Using Quantum ESPRESSO at the PBEsol level, we looked for a crystal among 16 crystals that contain niobium whose formation energy is -1.0748 eV/atom, within 0.1000 eV/atom, one calculation at a time. The mean atomic mass is already known for each candidate:

| candidate | structure | mean atomic mass (u) |
|---|---|---|
| TaNb2C3 | P-3m1 | 67 |
| Ba2SrNb3O9 | P-3m1 | 52 |
| TaNbCN | Cm | 75 |
| TaNb2P3 | C2 | 77 |
| NbMoB4 | Immm | 39 |
| Ti3NbH8 | Pm-3m | 20 |
| Ta3Nb3Ga2 | Pmm2 | 120 |
| Sr2NbAlO6 | Fm-3m | 39 |
| Nb2AlC | R3m | 56 |
| NbW6 | C2/m | 171 |
| TaNbAl2O8 | Pnc2 | 38 |
| HfTiNb2N4 | Pmm2 | 59 |
| NbV2WS8 | Imm2 | 53 |
| NbW4 | R-3m | 166 |
| Ba3Ti2NbO9 | Cmmm | 50 |
| Nb6GaPb | Pm-3 | 104 |

Going by earlier results for crystals that contain niobium, candidates with a higher mean atomic mass should mostly have a higher formation energy, so the choice is made on that basis.

We began with NbW6, which gives -0.0425 eV/atom.

Above the target, hence a lower mean atomic mass: Ta3Nb3Ga2, with 120 u, gives -0.1577 eV/atom.

The value is too high, so the next candidate, TaNb2P3, has a lower mean atomic mass (77 u). It yields -1.0872 eV/atom.

This is the crystal sought, so the search ends here.